### A set density of states near the Fermi level sought among crystals that contain niobium

Aim of this series: pick out, from 15 crystals that contain niobium, a crystal with a density of states near the Fermi level of 0.553 states/eV per atom within 0.030 states/eV per atom, calculating one candidate at a time with r2SCAN in the unnamed code.

The mean nearest-neighbour distance of each candidate was already known from earlier calculations:

```
candidate           structure  mean nearest-neighbour distance (Å)
HfTiNbN3                 P3m1                                2.176
BaNbO3       cubic perovskite                                2.220
NbPd2                    Immm                                2.796
NbNi2Si2               I4/mmm                                2.343
Ti3NbSi4                 Pmm2                                2.664
Ti3NbSi2Ge2              Pmmm                                2.606
Nb2Mo                  I4/mmm                                2.777
TiNb2CN2                 Amm2                                2.209
ZrHfNbN3                 P3m1                                2.232
Ta6Nb                    C2/m                                2.846
NbSiC2                    R3m                                1.960
Nb2WCN2                  Amm2                                2.202
TaNb2CN2                 Amm2                                2.229
Nb8Sn                  I4/mmm                                2.844
ZrNbN2                  P-6m2                                2.232
```

For crystals that contain niobium, earlier results showed mean nearest-neighbour distance and density of states near the Fermi level rising together: where the mean nearest-neighbour distance was larger, the density of states near the Fermi level was mostly higher as well. The candidates were chosen accordingly. First candidate: Nb8Sn. Its density of states near the Fermi level came out as 1.084 states/eV per atom. The last result was above the target. Next was NbNi2Si2, chosen for its smaller mean nearest-neighbour distance of 2.343 Å, and it gave 0.544 states/eV per atom. That matched the target of 0.553 states/eV per atom within the tolerance, and the search among crystals stopped here.